**Finding the biaxial strain in the (100) plane at which MgZnCl4 (C2/m) reaches a given minimum direct gap**

The task is to determine at which biaxial strain in the (100) plane the minimum direct gap of MgZnCl4 (C2/m) comes to 6.16 eV within 0.02 eV. Each run is an HSE06@PBE calculation in GPAW. Before these calculations, the structures were relaxed with PBE+D3(BJ), a different method. Runs are available only at -1.6, -0.8, 0, +0.8 and +1.6 %, and no intermediate settings may be used.

Our first run is made at 0 %, and it gives 5.92 eV.

That lies too low, but with only one result we cannot yet tell which way to move. A second run at -1.6 % gives 6.15 eV. The result lies within the tolerance, and the search for 6.16 eV is complete after two runs.